Selection of crystals that contain indium by band gap

The question addressed here is which of 15 crystals that contain indium has a band gap of 1.8 eV, within 0.1 eV. The band gap is calculated for one candidate at a time with HSE06@PBE in GPAW. Prior to these calculations, the structures were relaxed with PBEsol. The following table lists the candidates together with their mean atomic mass, which is already known.

| candidate | structure | mean atomic mass (u) |
|---|---|---|
| AlGa2In3N6 | Cm | 49.58 |
| Al2GaInS6 | P-3m1 | 43.09 |
| AlInTeC | R3m | 70.35 |
| YAl2InO6 | R3 | 35.37 |
| Al2In3BN6 | P31m | 41.11 |
| K2LiInCl6 | P4/mmm | 41.27 |
| LiZnInS2 | I-4m2 | 50.25 |
| LiInMoO4 | Cm | 40.24 |
| LiInC | P6_3/mmc | 44.59 |
| AlIn3Cd2O8 | R-3m | 51.73 |
| Al5InSb6 | P3m1 | 81.69 |
| Zn3AlGa2In3O12 | Cm | 42.81 |
| Ga2InP3 | Imm2 | 57.86 |
| In2Te5 | I4/m | 123.95 |
| InAuS3 | C2/c | 81.59 |

Among crystals that contain indium, previous calculations indicate that a higher mean atomic mass generally accompanies a smaller band gap. The search is directed accordingly.

The search begins with LiInC, for which the calculation gives 0.9 eV. This result is too low, so a crystal with a lower mean atomic mass is taken next: YAl2InO6, whose mean atomic mass is 35.37 u. It gives 5.1 eV. A linear estimate based on the last two calculations gives a mean atomic mass of approximately 42.61 u. The search continues with Zn3AlGa2In3O12, whose mean atomic mass of 42.81 u is the nearest available, and obtains 3.3 eV. This result is too high, so a crystal with a higher mean atomic mass is taken next: Al2GaInS6, whose mean atomic mass is 43.09 u. It gives 1.7 eV. The value lies within the tolerance of the target, and the crystal sought has been identified after four runs.